Goal: the biaxial strain in the (111) plane at which Mg3CdO4 (Pm-3m) has a density of 4.92 g/cm³, within 0.01 g/cm³. Calculations with MACE-MPA-0+D3(BJ) in MACE. Settings other than -1.5, -1, -0.5 and 0 % cannot be run.

Run 1, at 0 %, gives 4.86 g/cm³.

Stretching a crystal usually lowers its density. With the value too low, this points to −0.5 %, which gives 4.89 g/cm³.

A straight line through the last two runs reaches the target near −1.00 %. The nearest available setting is −1 %, which gives 4.93 g/cm³.

The target of 4.92 g/cm³ is met within tolerance, so the search stops here.